Which strain along [100] under uniaxial stress gives Mg3ZnSe2S2 (I4/mmm) the right mean nearest-neighbour distance

Here we're looking for the strain along [100] under uniaxial stress that gives Mg3ZnSe2S2 (I4/mmm) a mean nearest-neighbour distance of 2.6437 Å, within 0.0008 Å. The calculations are done with PBE in VASP 6.6.1. Keep in mind that the choices are 0, +0.75, +1.5 and +2.25 %. We can't do a run at any other setting.

First try: 0 %, which gives 2.6597 Å. Here the first run already used the outermost setting and landed too high. With only one side left to try, we take +1.5 %, and the result is 2.6485 Å. A linear estimate based on the last two runs says about +2.14 %. The nearest setting we have is +2.25 %, giving 2.6433 Å. That lands inside the tolerance around the target of 2.6437 Å, so we stop.